### Which of the crystals that contain cadmium has the band gap we are after

Which of the 11 crystals that contain cadmium has a band gap of 1.836 eV, give or take 0.070 eV? I checked one candidate at a time with WC calculations in GPAW. The table below collects the formation energy of the candidates from earlier calculations.

| candidate | structure | formation energy (eV/atom) |
|---|---|---|
| Cd2TeS | Pmn2_1 | -0.4822 |
| In2CdSe4 | P-42m | -0.5340 |
| GaCd3N | Pm-3m | 0.4954 |
| MgCd2F6 | P-3m1 | -2.5406 |
| ZnCdSe2 | P3m1 | -0.5921 |
| ZnGa4CdO8 | F-43m | -1.7723 |
| Mg2ZnCdSeS3 | Amm2 | -1.0112 |
| Na3Cd | Fm-3m | -0.0082 |
| Cd2SeS | R-3m | -0.5059 |
| Cd3Te2Se | I4/mmm | -0.3129 |
| CsCdSb | P4/nmm | -0.4122 |

The guide here was a trend from earlier results for crystals that contain cadmium, in which a higher formation energy mostly comes with a smaller band gap.

Starting with GaCd3N, I got a band gap of 0.000 eV.

That is too low, so the next candidate needed a lower formation energy: Mg2ZnCdSeS3, with -1.0112 eV/atom. It gave 1.494 eV.

The value was below the target. Going to a lower formation energy meant ZnGa4CdO8, at -1.7723 eV/atom, which gave 1.875 eV.

This one fits, and the search ended after three runs.